The question is which of 10 crystals of space group P-3m1 reaches a band gap of 1.00 eV, within 0.04 eV. We answer it by calculating one candidate after the other with HSE03 in the unnamed code. Before these calculations, the structures were relaxed with a different method, rVV10. The following table gives the mean atomic mass of all candidates, known before the search begins.

```
candidate  mean atomic mass (u)
PtSnSe4                  104.95
Sc2Ge2Te5                 97.02
Ge2Sb2Te5                114.09
Au2Ge2Te5                130.80
WTeSe                    130.14
Ga2Ge2Te5                102.52
PtSnTe4                  137.36
V2Ge2Te5                  98.35
PtSnS4                    73.67
MoTeSe                   100.84
```

To choose the next candidate, we use a trend seen in earlier results for crystals of space group P-3m1: where the mean atomic mass is higher, the band gap is mostly smaller.

1. Our first candidate, MoTeSe, has a band gap of 0.75 eV.
2. The result is below the target. We therefore try Sc2Ge2Te5, with a lower mean atomic mass of 97.02 u, and obtain 0.99 eV.

This crystal meets the requirement, which completes the search.